The question is at which pressure the density of AlBP2 (P-3m1) comes to 2.974 g/cm³, within 0.008 g/cm³. The runs use PBE+D3(BJ) in VASP. The available settings are 2, 4, 6 and 8 GPa. No other setting can be run.

The first run, at 6 GPa, gives 3.079 g/cm³. Result so far: too high. From physics, pressure raises the density. The search therefore continues with 4 GPa, which gives 3.028 g/cm³.

Drawing a straight line through the last two results points to about 1.9 GPa. The next run is at 2 GPa, the nearest possible. It gives 2.973 g/cm³. This is close enough. The search stops.